The goal is the biaxial strain in the (001) plane at which GeSn (zinc blende) has a volume per atom of 27.62 Å³, to within 0.09 Å³. Runs use WC in GPAW. Settings available for runs: -3, -1.5, 0, +1.5 and +3 %. Intermediate values are not covered.

The search begins at 0 %, with a result of 28.55 Å³. The current result is too high, and stretching a crystal usually gives it more volume. The search therefore moves to −1.5 % and obtains 28.10 Å³.

A linear estimate from the last two points puts the target near −3.1 %. We run at −3 %, the closest setting, and get 27.64 Å³. This meets the target of 27.62 Å³ within tolerance, and the search ends after three runs in total.